Sought: a crystal among 13 crystals that contain gallium whose effective electron mass is 0.235 mₑ, within 0.010 mₑ. The effective electron mass is obtained with r2SCAN in the unnamed plane-wave code, for one candidate at a time. All calculations were performed on structures previously relaxed with PBE. The following table lists the candidates together with their minimum direct gap, taken from earlier calculations.

| candidate | structure | minimum direct gap (eV) |
|---|---|---|
| Ga2SiGeO7 | Cm | 3.2 |
| GaIn5P6 | Cm | 1.0 |
| Ga2CdSe4 | I-4 | 1.8 |
| Al2Ga3InN6 | P-4m2 | 1.7 |
| GaInO3 | R-3 | 2.3 |
| Ga2CdS4 | I-4 | 2.6 |
| Ga3InO6 | Cm | 2.3 |
| Ga3As2P | Imm2 | 1.1 |
| Y2AlGa2InN6 | P1 | 2.6 |
| ScGa5N6 | P3m1 | 2.3 |
| Zn4GaInO7 | P6_3/mmc | 1.4 |
| Lu4NbGaO10 | Cc | 3.9 |
| Ga2CdTe4 | I-4 | 1.5 |

Among crystals that contain gallium, a larger minimum direct gap has mostly been found together with a larger effective electron mass in earlier results, and the selection was guided accordingly.

GaInO3 is calculated first. An effective electron mass of 0.196 mₑ is obtained. The last value lies below the target. Moving to a larger minimum direct gap, Ga2CdS4 (2.6 eV) is calculated, and 0.232 mₑ is obtained. The target 0.235 mₑ is thereby met, so this crystal was taken as the one looked for.